For BaS (rock salt), which share of S replaced by Se brings the density to 4.558 g/cm³? We accept a result within 0.030 g/cm³. Calculations are done with PBE, using VASP 6.6.1. The available settings are 0, 25, 50, 75 and 100 %. No other values can be run.

First run: 0 %. Result: 4.239 g/cm³.

As the first run was made at an end of the range and fell short, there is just one direction left to explore. Trying 50 % gives 4.565 g/cm³. This is within the tolerance. The search ends after two runs.